Setting the minimum direct gap of NbSeI2 (single layer) through adjustment of the biaxial strain in its plane

The question addressed here is which biaxial strain in its plane gives NbSeI2 (single layer) a minimum direct gap of 0.35 eV, to within 0.02 eV. Runs are carried out with PBEsol in Quantum ESPRESSO. Runs may be carried out at -2.4, -1.2, 0, +1.2 and +2.4 %, and at no other settings.

A first calculation at 0 % returns 0.63 eV. Too high so far. A second run, needed to establish the direction, is made at +2.4 % and returns 0.74 eV. The change was in the wrong direction. A run on the opposite side, at −1.2 %, gives 0.56 eV.

The last step went the right way but not far enough, so the next run is at −2.4 %, further on. It gives 0.34 eV. This falls within tolerance, so the search is complete after four runs. An interpolation between runs places the exact value of 0.35 eV at around −2.35 %.